The task is to find, among 12 crystals of three elements, a crystal whose mean nearest-neighbour distance is 1.9112 Å within 0.0300 Å. Each candidate is calculated in turn with PBEsol, using Quantum ESPRESSO.

For all candidates, the mean atomic mass is known in advance:

| candidate | structure | mean atomic mass (u) |
|---|---|---|
| AlSb3P4 | P-4m2 | 64.52 |
| Ti5V3Si8 | Cmmm | 38.55 |
| SiGe2Pb | P-4m2 | 95.14 |
| BaCuF4 | Cmc2_1 | 46.14 |
| Cr6As5P | R32 | 59.80 |
| PdIrSi2 | Pmm2 | 88.70 |
| W2TeO9 | P4/mmm | 53.27 |
| KGa2In | Heusler | 73.34 |
| FeNiPt2 | P-6m2 | 126.17 |
| Li8VO6 | R-3 | 13.50 |
| Li8SeS3 | Pm-3m | 19.22 |
| Hg2TeS | P-4m2 | 140.21 |

Earlier results hold a useful trend for crystals of three elements. Their mean nearest-neighbour distances mostly rise with their mean atomic masses, so a higher mean atomic mass points to a larger mean nearest-neighbour distance, and this guides the choice. The calculation for Li8SeS3, the first candidate, gives 2.4714 Å. The result is too high. With a lower mean atomic mass of 13.50 u, Li8VO6 is next and gives 1.9082 Å. The match is within the tolerance, so the search over crystals is complete.